The pressure at which the volume per atom of SrTiO3 (cubic perovskite) reaches 11.81 Å³, within 0.01 Å³, is sought by calculations with AM05 in SIESTA 5.4.2. No settings other than 0, 1.5, 3 and 4.5 GPa can be used for runs.

A first run is made at 0 GPa and gives 11.91 Å³. The value obtained so far is too high. Since pressure lowers the volume per atom, 3 GPa was run next, and 11.72 Å³ was obtained. A straight line through the last two runs reaches the target at about 1.6 GPa. The nearest available setting, 1.5 GPa, gives 11.81 Å³. The result is close enough to 11.81 Å³, so the search is ended. In total, three runs were made.